This search looks among 12 films with (100) faces for one whose ionisation energy is 4.6 eV within 0.1 eV, calculating candidates one by one with PBE in Quantum ESPRESSO.

The candidates and their band gaps, known from earlier calculations, are listed below.

```
candidate       crystal structure    film  band gap (eV)
TiGeO4(100)               P-42_1m   9.1 Å           2.10
TiSnO4(100)                 I-4m2   5.8 Å           2.16
ZrHfO4(100)                 I-4m2   4.0 Å           4.53
MgGeN2(100)                Pna2_1   8.3 Å           1.26
TiO2(100)                I4_1/amd   7.6 Å           2.38
In3Sb2As(100)               I-4m2   6.9 Å           0.32
Ga2In3As5(100)              I-4m2   4.3 Å           1.08
SnPb4SeS4(100)               I4mm   8.5 Å           1.23
SnO2(100)                    I4/m  16.2 Å           0.66
Mg5ZnO6(100)                 C2/m   4.5 Å           0.56
MgCd4Te5(100)                Imm2   9.3 Å           1.57
Al2InP3(100)               Cmc2_1  17.9 Å           1.69
```

Among films with (100) faces, a larger band gap has mostly gone with a higher ionisation energy in earlier results, which helped direct the search.

The first calculation, for Ga2In3As5(100), yields 5.0 eV.

The result is above the target, so SnO2(100), with a smaller band gap of 0.66 eV, is calculated next and gives 7.1 eV.

The result for SnO2(100) moved away from the target, against the rule of thumb, so the band gap is not all that counts. The search continues. With the result too high, the search moves to In3Sb2As(100), whose band gap of 0.32 eV is smaller, and obtains 4.6 eV.

Since this result lies within the tolerance, the crystal is the one sought, and no further candidates were needed.